Task: find which of 11 crystals that contain manganese has a net spin moment per atom of 0.48 μB, within 0.06 μB. Net spin moment per atom calculated one candidate at a time with TPSS in VASP. Before the runs, all structures had been relaxed with PBEsol.

Candidates with their density of states near the Fermi level, as calculated before:

```json
[
  {"candidate": "MnAl5Co2NiPt", "structure": "Pm", "DOS within 0.2 eV of the Fermi level (states/eV per atom)": 0.467},
  {"candidate": "MnFe2Ni2Pt3", "structure": "Pmmm", "DOS within 0.2 eV of the Fermi level (states/eV per atom)": 0.759},
  {"candidate": "MnAl5Co2PtIr", "structure": "Pm", "DOS within 0.2 eV of the Fermi level (states/eV per atom)": 0.372},
  {"candidate": "MnAl5Co2AuPt", "structure": "Pm", "DOS within 0.2 eV of the Fermi level (states/eV per atom)": 0.413},
  {"candidate": "MnSi", "structure": "P2_13", "DOS within 0.2 eV of the Fermi level (states/eV per atom)": 0.528},
  {"candidate": "MnNi3", "structure": "Cu3Au type", "DOS within 0.2 eV of the Fermi level (states/eV per atom)": 0.883},
  {"candidate": "MnAu3", "structure": "Cmmm", "DOS within 0.2 eV of the Fermi level (states/eV per atom)": 0.419},
  {"candidate": "MnCoNi6", "structure": "Pmm2", "DOS within 0.2 eV of the Fermi level (states/eV per atom)": 1.106},
  {"candidate": "MnPt3", "structure": "Cu3Au type", "DOS within 0.2 eV of the Fermi level (states/eV per atom)": 0.743},
  {"candidate": "MnFePdPt", "structure": "Pmmm", "DOS within 0.2 eV of the Fermi level (states/eV per atom)": 1.029},
  {"candidate": "MnCoS2", "structure": "R-3m", "DOS within 0.2 eV of the Fermi level (states/eV per atom)": 0.561}
]
```

For crystals that contain manganese, earlier results give a trend: where the density of states near the Fermi level is higher, the net spin moment per atom is mostly larger. The choice of candidates follows this.

Run 1, MnNi3: net spin moment per atom 1.21 μB.

Above target, so lower density of states near the Fermi level next: MnSi, density of states near the Fermi level 0.528 states/eV per atom, gives 0.49 μB.

This is the crystal sought. Search closed.